Here we have 10 crystals of space group R-3m. We want one whose isotopically pure lattice thermal conductivity at 300 K is 20.94 W/(m K), give or take 0.60 W/(m K). The runs use PET-OMAD-S in UPET, one candidate at a time.

Earlier calculations give the Debye temperature of each candidate. The table below lists them.

<table>
<tr><th>candidate</th><th>elastic Debye temperature (K)</th></tr>
<tr><td>NaInSe2</td><td>242.97</td></tr>
<tr><td>RbScS2</td><td>351.17</td></tr>
<tr><td>YScAl2N4</td><td>768.31</td></tr>
<tr><td>Zn2GaIn3O8</td><td>448.91</td></tr>
<tr><td>MgZnO2</td><td>634.98</td></tr>
<tr><td>Sc2GaIn2N5</td><td>540.74</td></tr>
<tr><td>RbLaSe2</td><td>195.87</td></tr>
<tr><td>CaMgO2</td><td>717.75</td></tr>
<tr><td>RbLuTe2</td><td>159.47</td></tr>
<tr><td>MgGeN2</td><td>819.41</td></tr>
</table>

The Debye temperature helps us here. In earlier results for crystals of space group R-3m, crystals with a higher Debye temperature mostly also had a higher isotopically pure lattice thermal conductivity at 300 K.

1. The search begins with RbLuTe2, which gives 1.57 W/(m K).
2. This lies below the target. So we move to a higher Debye temperature. YScAl2N4 has 768.31 K and gives 8.99 W/(m K).
3. The result is too low. A crystal with a higher Debye temperature should help. We choose MgGeN2, at 819.41 K, and get 21.23 W/(m K).

The result is close enough to 20.94 W/(m K), and the search stops here.